For TiSnC2 (R-3m), we look for the biaxial strain in the (0001) plane that gives a density of 6.63 g/cm³ within 0.02 g/cm³, using PBE calculations in SIESTA. We restrict the calculations to the settings -3.6, -2.4, -1.2 and 0 %, since the setup admits no others.

Starting at 0 %, we find 6.53 g/cm³. So far the value is too low. We know that stretching a crystal usually lowers its density. The next run therefore uses −2.4 % and returns 6.76 g/cm³. A straight line through the two latest runs points to about −1.0 %. The closest available setting, −1.2 %, returns 6.64 g/cm³. The value falls within the tolerance. We stop the search.